Which of the crystals of space group Cm that contain carbon reaches the wanted formation energy

The aim here is to find which of 10 crystals of space group Cm that contain carbon has a formation energy of 0.48 eV/atom within 0.05 eV/atom, calculating the formation energy with PBEsol in VASP 6.6.1 for one candidate at a time.

Earlier calculations give the volume per atom of every candidate, and these values are collected in the following table.

```
candidate      volume per atom (Å³)
Ta2NbWMo2C3N3                 10.28
Si2SnC2                       14.15
NbW4MoC6                      10.45
Ti4TaW3C4                     12.57
VCrCN                          8.47
Si3GeC4                       10.73
NbSi7C8                       10.82
CsRb3Pd2C4                    26.50
Si4Ge2Pb3C5                   16.70
TiTaCN                        10.22
```

Among crystals of space group Cm that contain carbon, a larger volume per atom has mostly gone along with a higher formation energy in earlier results, which served as a guide in this search.

NbSi7C8 is taken first, and its formation energy comes to −0.10 eV/atom. To raise the value, the search moves to a larger volume per atom and takes Si4Ge2Pb3C5 (16.70 Å³), which gives 0.50 eV/atom. The value is close enough to 0.48 eV/atom to identify this crystal as the one sought, after two runs.